A crystal with a mean nearest-neighbour distance of 2.38 Å, within 0.03 Å, was searched for among 12 crystals of four elements. To this end, the mean nearest-neighbour distance was computed with VASP 6.6.1, using PBE, for one candidate at a time. For each candidate, the mean atomic mass is already known and is given in the table below.

```
candidate    structure  mean atomic mass (u)
Ba3SrCl4O2          Cm                  67.3
Ga4In2As5N          Cm                  74.8
Y2AlGaO6           R-3                  37.1
Cs2NaGaF6        Fm-3m                  47.3
ZnCdHgS3          P3m1                  79.1
TaNb3C2N2         R-3m                  64.0
Y3BePS4          P-43m                  48.3
Mn2GaAg4Pb        R-3m                 102.3
Ga2Tl2Te3Se       Cmcm                 126.2
NaLiTa2O6       P4/mmm                  48.8
LaGdPd2Sb4        P4mm                 124.5
In2Ni2AgAu       P-6m2                 108.6
```

Earlier results for crystals of four elements show that those with a higher mean atomic mass mostly have a larger mean nearest-neighbour distance. This trend was used to guide the choice of candidates.

The calculation for Mn2GaAg4Pb, chosen as the first candidate, yielded 2.76 Å. The value being above the target, the next candidate was TaNb3C2N2, which has a lower mean atomic mass (64.0 u). It gave 2.22 Å. A straight line through the last two results put the target at a mean atomic mass of about 75.3 u. Of the candidates left, Ga4In2As5N came nearest, at 74.8 u, and gave 2.36 Å. With this value, the crystal sought was found, and no further candidates were examined.